### Identifying a crystal with a specified ionisation energy among films that contain tellurium

The aim of this search is to find which of 12 films that contain tellurium has an ionisation energy of 5.31 eV, within 0.05 eV. The ionisation energy is calculated for one candidate at a time with PBEsol in GPAW 26.7.0.

Earlier calculations give the following values of the band gap for the candidates.

| candidate | crystal structure | film | band gap (eV) |
|---|---|---|---|
| Zn2TeSe(11-20) | P3m1 | 4.1 Å | 2.74 |
| Pb4TeSe2S(100) | I4/mmm | 6.2 Å | 1.05 |
| MgHg2Te2S(100) | Imm2 | 6.7 Å | 0.69 |
| Ge3TeSeS(010) | Cm | 9.9 Å | 0.58 |
| GaCuTe2(110) | I-42d | 8.5 Å | 0.84 |
| HgCdTe2(11-20) | P3m1 | 4.6 Å | 1.94 |
| Ge3SnTe4(010) | Cm | 4.2 Å | 0.38 |
| MgCd2Te3(010) | Imm2 | 20.6 Å | 1.46 |
| YAgTe2(100) | P-42_1m | 6.9 Å | 1.33 |
| LiSbTe2(10-10) | P-3m1 | 7.4 Å | 0.93 |
| ZnTe(10-10) | wurtzite | 7.4 Å | 1.78 |
| GeTe(11-20) | R3m | 8.3 Å | 0.52 |

For films that contain tellurium, a larger band gap has mostly been accompanied by a higher ionisation energy in earlier results. This relation is used to direct the search. The first candidate is Ge3SnTe4(010), whose ionisation energy comes out as 4.40 eV. Because the result is too low, a candidate with a larger band gap followed, namely ZnTe(10-10) with 1.78 eV. The calculated value is 5.20 eV. A linear estimate from the last two results suggests a band gap of roughly 1.97 eV. The closest remaining candidate is HgCdTe2(11-20), with 1.94 eV, whose calculation yielded 5.37 eV. After three runs, the search is closed without a suitable crystal. The results obtained, read together with the guiding rule, place the required band gap between 1.78 eV and 1.94 eV. No untried candidate lies within these bounds. The nearest value recorded was 5.37 eV, for HgCdTe2(11-20).